At which strain along [001] under uniaxial stress does YSc4GaN6 (P4mm) reach a density of 5.009 g/cm³, within 0.004 g/cm³? This is answered with SevenNet-l3i5+D3(BJ) calculations in SevenNet. Only the settings -2, -1, 0, +1 and +2 % are available for calculation.

A first calculation at +2 % gives 4.986 g/cm³.

The search has so far given a value that is too low. We used the fact that stretching a crystal usually lowers its density to choose the next setting. That setting is +1 %. The result is 5.009 g/cm³.

This is within the tolerance. The search is complete.